A search over films with (10-10) faces that contain sulfur for a given minimum direct gap

Using PBEsol in Quantum ESPRESSO 7.5, the minimum direct gap of 9 films with (10-10) faces that contain sulfur is calculated one at a time until one comes to 1.756 eV, within 0.060 eV.

For reference, these are the mean nearest-neighbour distances of the candidates, known from earlier calculations:

```
candidate       crystal structure                    film  mean nearest-neighbour distance (Å)
Cd3Se2S(10-10)                  –  11 Å, S at the surface                               2.5325
Sn3Se2S(10-10)              P-3m1                  10.8 Å                               2.7553
CdPbS2(10-10)                R-3m                   4.6 Å                               2.5867
Zn2SeS(10-10)              P6_3mc                   6.7 Å                               2.2773
Cd3Te2S(10-10)                  –  12 Å, S at the surface                               2.6388
Zr2HfS6(10-10)              P-3m1                   8.1 Å                               2.4357
Pb4SeS3(10-10)               R-3m                   3.6 Å                               2.6590
ZnS(10-10)               wurtzite                   6.6 Å                               2.2421
HgS(10-10)                 P6_3mc                   7.2 Å                               2.3871
```

Earlier results for films with (10-10) faces that contain sulfur show that those with a larger mean nearest-neighbour distance mostly have a smaller minimum direct gap, so I used that to guide the choice.

The first calculation, for Sn3Se2S(10-10), gave 0.214 eV.

The result lies below the target. The next candidate was Zr2HfS6(10-10), with a smaller mean nearest-neighbour distance of 2.4357 Å, and it gave 0.840 eV.

That is too low, so the next candidate has a smaller mean nearest-neighbour distance: ZnS(10-10), with 2.2421 Å. It gave 2.368 eV.

A straight line through the last two results puts the target at a mean nearest-neighbour distance of about 2.3196 Å. Of the candidates left, Zn2SeS(10-10) comes nearest, at 2.2773 Å, and it gave 1.741 eV.

Since that is close enough to 1.756 eV, this crystal is the one the search was meant to find, and the search ends after four runs.